At which pressure does the minimum direct gap of RbIO4 (F-43m) equal 1.839 eV, within 0.020 eV? PBEsol calculations in Quantum ESPRESSO 7.5 are used to answer this. All structures used here had previously been relaxed with PBE. Runs are available at 0, 1.5, 3 and 6 GPa and at no intermediate or further settings.

The first calculation is done at 6 GPa and gives 1.555 eV.

The first run used a setting at one end of the available range, and the result was too low. Only settings on one side are therefore left, and 1.5 GPa was run next. It gave 1.828 eV.

Since this is close enough to 1.839 eV, the search is complete.